The question here is at which biaxial strain in the (001) plane the effective electron mass of CaLa2S4 (I-42d) reaches 0.576 mₑ, within 0.006 mₑ. We answer it with PBEsol calculations in the unnamed plane-wave code. Only the settings -2, -1, 0, +1 and +2 % were available for the runs.

The first run, at 0 %, gives 0.542 mₑ.

The first value is too low. A run at +2 % is needed to establish the direction, and it gives 0.592 mₑ.

From a straight line through the latest two values, the target falls at roughly +1.4 %. Running the nearest setting, +1 %, gives 0.564 mₑ.

No available setting meets the tolerance. The neighbouring settings +1 % and +2 % give results on either side of the target of 0.576 mₑ, but neither is close enough. The closer of the two is +1 %, at 0.564 mₑ. A straight line between the two results reaches the target at about +1.4 %.